Which of 13 crystals of space group P-4 has a maximum zone-centre phonon frequency without LO shift of 725 cm⁻¹, within 20 cm⁻¹? The maximum zone-centre phonon frequency without LO shift is calculated for one candidate at a time with PET-MAD-S 1.6 in UPET. Earlier calculations give the volume per atom of each candidate:

| candidate | volume per atom (Å³) |
|---|---|
| Pd8PI | 16.4 |
| AlGa3In4N8 | 13.2 |
| Ge3SnSe8 | 28.9 |
| Ta3VO10 | 13.3 |
| Si3SnSe8 | 27.6 |
| TlCuSeS | 23.8 |
| InCuSeS | 22.8 |
| Y4AlGa3N8 | 14.0 |
| Sc4AlGa3N8 | 12.7 |
| AlCuSeS | 19.9 |
| AlGa3As4N8 | 12.4 |
| Ta3VS10 | 23.0 |
| GaCuSeS | 20.2 |

Earlier results for crystals of space group P-4 show that those with a larger volume per atom mostly have a lower maximum zone-centre phonon frequency without LO shift. This guides the choice.

The first calculation, for AlGa3In4N8, gives a maximum zone-centre phonon frequency without LO shift of 695 cm⁻¹. To raise the value, the next choice has a smaller volume per atom: AlGa3As4N8, with 12.4 Å³, giving 855 cm⁻¹. The last result is above the target, so Sc4AlGa3N8 follows, whose volume per atom of 12.7 Å³ is larger. It yields 714 cm⁻¹. This crystal is the match, and the search concludes.